The question addressed here is which of 10 crystals that contain gallium has a volume per atom of 9.521 Å³, within 0.500 Å³. The volume per atom is calculated with PBEsol in VASP for one candidate at a time. Each candidate's mean atomic mass is available beforehand and is given in the following table.

| candidate | structure | mean atomic mass (u) |
|---|---|---|
| ScAl3Ga4O12 | R3 | 30 |
| Al2Ga6As7P | P3m1 | 64 |
| Ga4In2As5P | Cm | 76 |
| Ti6AlGaC2 | P4/mmm | 41 |
| Sc2AlGaInN5 | Imm2 | 37 |
| AlGaB2As4 | P-42m | 52 |
| YZnGaO4 | R3m | 41 |
| Ga2In3Pt3 | Pmm2 | 134 |
| Ga3In3AsP5 | Cm | 65 |
| AlGa2InP2N2 | Pm | 46 |

The choice of candidates is guided by earlier results for crystals that contain gallium, in which the volume per atom is mostly larger where the mean atomic mass is higher.

The first crystal calculated is Ga2In3Pt3, which gives 19.382 Å³. The result is too high, so a candidate with a lower mean atomic mass is needed, and Ga4In2As5P, at 76 u, gives 23.973 Å³. Contrary to what the rule of thumb suggests, the value for Ga4In2As5P lies further from the target, and the mean atomic mass clearly does not account for everything. The search proceeds nonetheless. With the value too high, the next choice is ScAl3Ga4O12, which has a lower mean atomic mass of 30 u and gives 9.511 Å³. This crystal thus meets the target of 9.521 Å³, which concludes the search.